The aim is the biaxial strain in the (001) plane at which CaSiO3 (cubic perovskite) has a band gap of 4.896 eV, within 0.010 eV. Runs with r2SCAN in VASP 6.6.1 are used to find it. Runs are available only at -2.25, -1.5, -0.75 and 0 %.

At 0 %, the first result is 4.801 eV.

With the extreme setting, the first result was too low. The search therefore continued on the one remaining side with −1.5 %, which gave 4.992 eV.

By a straight line through the two latest values, the target lies at about −0.75 %. At −0.75 %, the nearest setting, the result is 4.897 eV.

The target of 4.896 eV is met within the tolerance, and the search is complete.